Target for this search: a substitution energy of 3.45 eV, within 0.20 eV, among 8 nitrogen-doped crystals. The candidates are calculated one by one with r2SCAN in VASP 6.6.1.

The table below lists the change in volume per atom of the candidates, taken from previous calculations.

\begin{tabular}{lrrr}
\hline
candidate & crystal structure & defect & change in volume (\%) \\
\hline
HfSi4C5 & I-4 & N-doped, cell of 40 atoms & -0.578 \\
Hf4BC3 & Pm-3m & N-doped, cell of 32 atoms & -1.126 \\
Na2PHO4 & P2\_1 & N-doped, cell of 32 atoms & 1.195 \\
Al6O & R-3m & N-doped, cell of 28 atoms & 0.498 \\
Ta2NbC3 & P-3m1 & N-doped, cell of 24 atoms & -0.264 \\
Si & diamond & N-doped, cell of 54 atoms & -2.200 \\
Cr23C6 & Fm-3m & N-doped, cell of 29 atoms & -0.224 \\
LaTi2BiO6 & R32 & N-doped, cell of 30 atoms & 0.100 \\
\hline
\end{tabular}

Among nitrogen-doped crystals, a larger change in volume per atom has in earlier results mostly gone with a higher substitution energy, and the selection is made accordingly. Starting with N-doped Si, the result was 1.60 eV. The result falls short of the target. The next candidate is therefore N-doped Hf4BC3, whose change in volume per atom is larger at -1.126 %. Its result was -3.97 eV. The result for N-doped Hf4BC3 moved away from the target, contrary to the rule of thumb. The change in volume per atom is evidently not the sole factor. The search continues. As the value is too low, the search moved to a larger change in volume per atom, choosing N-doped Na2PHO4 (1.195 %). The calculation gave 5.25 eV. A linear estimate from the last two results placed the target at a change in volume per atom of about 0.742 %. The nearest candidate left was N-doped Al6O (0.498 %), which gave 3.47 eV. The result matches the target of 3.45 eV, so this is the crystal that was looked for. The search took four runs.